Matching a target longitudinal speed of sound among crystals of space group C2/m that contain oxygen

Among 12 crystals of space group C2/m that contain oxygen, we look for a crystal whose longitudinal speed of sound equals 3.9 km/s within 0.2 km/s. Each candidate is calculated in turn with PBEsol in the unnamed code.

For every candidate, the mean atomic mass is already known and appears in the following table.

<table>
<tr><th>candidate</th><th>mean atomic mass (u)</th></tr>
<tr><td>Mg5Zn2O7</td><td>26.0</td></tr>
<tr><td>Cs2CuAuO2</td><td>93.1</td></tr>
<tr><td>LiCu7O4</td><td>43.0</td></tr>
<tr><td>Ba2Sn3O8</td><td>58.4</td></tr>
<tr><td>Sc2InCu3O6</td><td>40.9</td></tr>
<tr><td>Y2Si2O7</td><td>31.5</td></tr>
<tr><td>GdGaO3</td><td>55.0</td></tr>
<tr><td>Mg4NiO5</td><td>23.6</td></tr>
<tr><td>NbO2</td><td>41.6</td></tr>
<tr><td>Ba2Cu2O3</td><td>64.2</td></tr>
<tr><td>Mg2SiGeO6</td><td>24.5</td></tr>
<tr><td>Sr4GeSnO8</td><td>47.8</td></tr>
</table>

We rely on earlier results for crystals of space group C2/m that contain oxygen, in which a higher mean atomic mass mostly accompanies a lower longitudinal speed of sound, to select among the candidates.

1. The search begins with Sr4GeSnO8, which yields 6.2 km/s.
2. This is too high, so we turn to a crystal with a higher mean atomic mass: Ba2Cu2O3, with 64.2 u, gives 3.8 km/s.

The result identifies this crystal as the one sought.